## Tuning the mean nearest-neighbour distance of LiGaAu (half-Heusler) through the thickness of a film with (110) faces

For LiGaAu (half-Heusler), we look for the thickness of a film with (110) faces that brings the mean nearest-neighbour distance to 2.5548 Å, allowing a tolerance of 0.0020 Å. Each run is a PET-MAD-S 1.6 calculation in UPET. Keep in mind that runs are possible at 6.4, 10.6, 14.9 and 19.1 Å and at no other settings.

We begin at 14.9 Å, which gives 2.5714 Å. The result exceeds the target, and we do not yet know which way to go. So we try 6.4 Å, where the value is 2.5356 Å. The runs at 6.4 Å and 14.9 Å lie on either side of the target, so we try 10.6 Å in between and obtain 2.5556 Å. This value is close enough to the target, so the search is finished.